## Biaxial strain in the (111) plane as a route to a target mean nearest-neighbour distance in LiF (rock salt)

This search looks for the biaxial strain in the (111) plane at which the mean nearest-neighbour distance of LiF (rock salt) equals 2.014 Å, to within 0.002 Å. All runs are done with PET-MAD-S 1.6 in UPET 0.3.1. The available settings are -2, -1, 0, +1 and +2 %, and no others can be run.

Starting at −1 %, the calculation gives 1.992 Å. The current result is too low, and stretching a crystal usually moves its atoms apart. The search therefore continues with 0 %, which gives 2.003 Å. By a linear estimate from the last two runs, the target lies at about +1.0 %. The next run uses the nearest setting, +1 %, and gives 2.013 Å. That meets the target within the tolerance, so the search finishes with three runs.